We want the pressure at which the change in volume per atom of Al2B2SbN3 (Amm2) comes to -8.919 %, give or take 0.400 %. Calculations with PET-OMAD-S in UPET 0.3.1 should tell us. The choice is restricted to the settings we can actually run, which are 2, 4, 6 and 8 GPa.

Starting point: 2 GPa, which gives -2.784 %. Run one was already at the end of the range, and the value was too high. That leaves one direction to go, so the next run used 4 GPa. Result: -5.587 %. From the last two runs, a linear estimate lands at about 6.4 GPa. The closest setting we can use is 6 GPa. Result: -8.779 %. Good enough: it is inside the tolerance band around -8.919 %, so no further runs are needed.